**Which pressure puts the density of HfN (rock salt) where we want it**

The question is at which pressure the density of HfN (rock salt) reaches 14.145 g/cm³, within 0.020 g/cm³. I answered it with PBEsol calculations in Quantum ESPRESSO. For this one, runs can be done at 0, 2, 4, 6 and 8 GPa and nowhere in between.

The first run, at 0 GPa, gives 14.060 g/cm³.

At this point the result is too low. The physics helps here: pressure raises the density. So 2 GPa is the sensible next step, and it returns 14.155 g/cm³.

That meets the target within the tolerance, and the search ends here.